# Matching a required formation energy within crystals of space group Pm

For 15 crystals of space group Pm, the formation energy is computed one by one with PBEsol using VASP, until a value of -1.2828 eV/atom within 0.0800 eV/atom is found. Earlier calculations have given the mean nearest-neighbour distance for every candidate. These values are collected below.

| candidate | mean nearest-neighbour distance (Å) |
|---|---|
| SiGeSn2 | 2.5363 |
| In4BiSbP2 | 2.6555 |
| ZrHfTi4N6 | 2.1345 |
| FeNiP2Br2 | 2.2544 |
| YScAlGaN4 | 1.9710 |
| Ga5InSb3P3 | 2.4435 |
| Zr4As5P3 | 2.6558 |
| AlIn3AsN3 | 2.0907 |
| Al5SbAsP3 | 2.4056 |
| Cd3Pd3Sb2 | 2.7399 |
| CuSbS2O8 | 1.5779 |
| Ga5InSbAs2P3 | 2.4089 |
| Zr4AsP7 | 2.5945 |
| ZrCrO5 | 1.7953 |
| TiCoNi2Ge4 | 2.3782 |

Earlier results for crystals of space group Pm show that a larger mean nearest-neighbour distance mostly goes with a higher formation energy. This is used to guide the choice of candidates.

The first crystal calculated is SiGeSn2, with a formation energy of 0.1042 eV/atom.

The value exceeds the target. Next, YScAlGaN4 is chosen for its smaller mean nearest-neighbour distance (1.9710 Å), and -1.3021 eV/atom is obtained.

This is the crystal that was sought, and the search ends after two runs.